Search of crystals of space group R-3m by maximum atomic spin moment

Among 12 crystals of space group R-3m, which one has a maximum atomic spin moment of 0.65 μB, within 0.07 μB? Calculations with optB88-vdW in SIESTA 5.4.2 check one candidate at a time. All structures had been relaxed with PBE first. That is a different method from the one used here.

The density of states near the Fermi level of every candidate is known from earlier calculations. Here they are.

| candidate | DOS within 0.2 eV of the Fermi level (states/eV per atom) |
|---|---|
| CoCu | 1.0 |
| NiPt | 1.5 |
| Lu2Al3Fe | 0.8 |
| Ni3Ir | 1.8 |
| CoPt | 1.1 |
| NiAu | 1.3 |
| FeAu4 | 0.6 |
| La2Al3Fe | 0.9 |
| Y2Al3Fe | 0.9 |
| Co3Cu3Sn2 | 1.1 |
| Co2Cu3 | 0.9 |
| Al2FeB6 | 0.2 |

The rule for crystals of space group R-3m is simple. A higher density of states near the Fermi level mostly comes with a smaller maximum atomic spin moment. So density of states near the Fermi level guides the search. First candidate: Y2Al3Fe. Result: 2.22 μB. The value is too high. A higher density of states near the Fermi level should help, so we try Ni3Ir (1.8 states/eV per atom). It gives 0.65 μB. So this is the crystal we wanted. It meets 0.65 μB.